Which number of layers gives SnSe2 (CdI2 type) the wanted ionisation energy

Search for SnSe2 (CdI2 type): at what number of layers is the ionisation energy equal to 5.81 eV, within 0.01 eV? Each run is a PBE+D3 calculation in Quantum ESPRESSO. Before these calculations, all structures had been relaxed with PBE+D3(BJ). Runs are available only at 1, 2, 3 and 5 layers.

The search starts at 2 layers. The result is 5.93 eV. That is too high. One run does not show which way to go. A second run is made at 1 layer. It gives 5.96 eV. Wrong direction. So the next run is at 3 layers, on the other side. Result: 5.90 eV. The last step went the right way, but not far enough. The next run is at 5 layers, further on. It gives 5.81 eV. That is close enough to 5.81 eV. Search done after four runs.